Screening of crystals of two elements for minimum direct gap

The aim is to find, among 8 crystals of two elements, one with a minimum direct gap of 5.1 eV to within 0.2 eV. Candidates are calculated one after another using HSE06 in the unnamed code. The calculations start from structures previously relaxed with PBE. The table below gives the mean atomic mass of each candidate, which is available in advance.

```json
[
  {"candidate": "YbSe", "structure": "rock salt", "mean atomic mass (u)": 126.01},
  {"candidate": "WSi2", "structure": "P6_422", "mean atomic mass (u)": 80.00},
  {"candidate": "Ga2O3", "structure": "R-3c", "mean atomic mass (u)": 37.49},
  {"candidate": "NiF2", "structure": "rutile", "mean atomic mass (u)": 32.23},
  {"candidate": "SiGe", "structure": "Amm2", "mean atomic mass (u)": 50.36},
  {"candidate": "Al2O3", "structure": "Pbcn", "mean atomic mass (u)": 20.39},
  {"candidate": "GaP", "structure": "zinc blende", "mean atomic mass (u)": 50.35},
  {"candidate": "HgS", "structure": "P3_221", "mean atomic mass (u)": 116.33}
]
```

Guided by earlier results for crystals of two elements, in which a higher mean atomic mass mostly came with a smaller minimum direct gap, the search picks its candidates accordingly.

Calculation begins with NiF2, which gives 6.0 eV.

Too high a result leads to SiGe, a candidate with a higher mean atomic mass (50.36 u). The calculation gives 1.2 eV.

A linear estimate puts the target at a mean atomic mass of about 35.63 u. Of the remaining crystals, Ga2O3 is nearest, at 37.49 u, and it yields 4.3 eV.

The search ended without a match. Based on the results gathered and the rule that guided the search, the wanted crystal was expected to have a mean atomic mass between 32.23 u and 37.49 u, yet none of the untried candidates fell within that range. The closest result was that of Ga2O3, at 4.3 eV.